Calculations with r2SCAN, run in VASP, can tell us at which strain along [001] under uniaxial stress the transverse strain of Ni2PtIrSi4 (Pm) comes to 0.14 %, within a tolerance of 0.03 %. It helps to keep in mind that the calculations cover just -1, -0.5, +0.5 and +1 %, and nothing beyond these settings.

The first run, at +1 %, gives -0.30 %. With the current result too low, physics offers a clear hint: a crystal that is stretched in one direction usually shrinks across it. Following that hint, the search moves to -0.5 %, which gives 0.15 %. This result is within the tolerance, which brings the search to an end.